## Matching a wanted electron affinity within single layers that contain selenium

The aim is to find, among 11 single layers that contain selenium, one whose electron affinity comes to 3.264 eV, within 0.070 eV. I ran HSE06 in the unnamed plane-wave code for one candidate at a time. I took the crystal structures as relaxed with PBEsol and did not relax them again.

Here are the candidates with their band gap, as found in earlier calculations:

| candidate | band gap (eV) |
|---|---|
| HfSe2 | 1.2 |
| Ga6Te4SeS | 2.4 |
| ZrSe2 | 1.0 |
| GaInSe2 | 2.1 |
| Ga3Te2Se | 2.3 |
| AlGaIn2Se4 | 2.3 |
| Y2Te2Se | 1.4 |
| Bi2Te2Se | 1.4 |
| AlInSe2 | 2.3 |
| SnSe2 | 1.4 |
| P2Te2Se | 1.0 |

Among single layers that contain selenium, the earlier calculations mostly pair a larger band gap with a smaller electron affinity. I applied this rule only to single layers that contain selenium when choosing the next candidate. The first candidate was AlGaIn2Se4. Its electron affinity came out as 3.507 eV. Since the result was too high, the next candidate needed a larger band gap. I chose Ga6Te4SeS, with 2.4 eV, and got 3.233 eV. This crystal is the one I was looking for, so the search ends here.